11 crystals of four elements are candidates. Target minimum direct gap: 1.9 eV, within 0.1 eV. Each is calculated in turn with PBE+D3(BJ) in SIESTA.

Formation energy for each candidate, from earlier calculations:

| candidate | structure | formation energy (eV/atom) |
|---|---|---|
| Li6IClO2 | P4/mmm | -1.906 |
| Cs2InAgCl6 | Fm-3m | -1.683 |
| K2MgH2F2 | I4/mmm | -1.842 |
| Zn10TeSe8S | Cm | -0.574 |
| KPb2PCl2 | P-6m2 | -1.077 |
| Al2Ga2SbAs3 | Cm | -0.298 |
| LiAgGeS3 | P2_1 | -0.647 |
| MgCdSeS | P3m1 | -0.990 |
| KSr2AsI2 | P-6m2 | -1.701 |
| MgZnGe2O6 | R3 | -1.856 |
| Si2GeSn3N8 | Pm | -0.285 |

For crystals of four elements, earlier results link a higher formation energy mostly to a smaller minimum direct gap, which guides the next choice. The first candidate, LiAgGeS3, gives 1.7 eV. That is too low, so the next candidate has a lower formation energy: MgCdSeS, with -0.990 eV/atom. It gives 1.8 eV. That meets the target. The search ends with this crystal after two runs.